At which share of Pt replaced by Ni does the lattice parameter a of PdPtSi (Amm2) reach 3.34 Å, within 0.01 Å? Calculations with PET-OMat-S in UPET answer this. Calculations can be done at 0, 33.3, 66.7 and 100 % and at no other setting.

At 33.3 %, the first run gives 3.55 Å. With the value too high and the direction unknown after one run, the next run is at 0 %. It yields 3.61 Å. Moving the other way, since the last step led away from the target, the next run at 100 % gives 3.34 Å. With this value the target of 3.34 Å is met, and no further run is needed.